Search for the biaxial strain in its plane at which In4Se3S (single layer) reaches a target band gap

It is to be determined at which biaxial strain in its plane the band gap of In4Se3S (single layer) reaches 1.298 eV, within 0.020 eV. This is answered by calculations with PW91 in Quantum ESPRESSO. The geometries are those obtained from an earlier relaxation with r2SCAN. The available settings are limited to 0, +0.8, +1.6 and +2.4 %, and no runs are possible at other values.

The first run is made at 0 % and gives 1.551 eV. The first run was made at the extreme setting of the range, and the value obtained there was too high. Only settings on one side remain, so +1.6 % is run next. It gives 1.286 eV. With this result inside the tolerance, the search is complete after two runs.